Single layers: identification of a crystal with a target electron affinity

The task is to find which of 13 single layers has an electron affinity of 4.09 eV, within 0.10 eV. The electron affinity is calculated for one candidate at a time with rVV10 in the unnamed plane-wave code.

Values of band gap for each candidate, from earlier calculations, are listed below.

| candidate | band gap (eV) |
|---|---|
| AsSe2 | 1.4 |
| MoO3 | 1.8 |
| MgCl2 | 5.9 |
| AgBP2S6 | 1.2 |
| V2Pd3S8 | 1.7 |
| Sc2TeSe2 | 1.1 |
| Ge2BrN | 1.1 |
| Ge3SnI8 | 1.9 |
| CrClO | 0.8 |
| Mo5Te2Se8 | 1.3 |
| Sb2Se3 | 0.8 |
| FeCl3 | 0.4 |
| Zr2Hf3SeS9 | 1.0 |

The selection uses a trend from earlier results for single layers: where the band gap is larger, the electron affinity is mostly smaller.

First run: Ge2BrN, with an electron affinity of 4.53 eV. The result exceeds the target. The next candidate has a larger band gap: V2Pd3S8 (1.7 eV), which gives 5.23 eV. For V2Pd3S8, the value shifted in the wrong direction. The band gap therefore does not determine the result alone, and further candidates are needed. Since the value is above the target, MoO3 is chosen next for its larger band gap of 1.8 eV. It yields 6.79 eV. The result for MoO3 does not follow the trend in band gap. The search is continued with this in mind. Since the value is above the target, MgCl2 is chosen next for its larger band gap of 5.9 eV. It yields 2.49 eV. The result falls short of the target. The next candidate has a smaller band gap: Ge3SnI8 (1.9 eV), which gives 4.02 eV. The result matches the target, which identifies this crystal as the one sought and ends the search.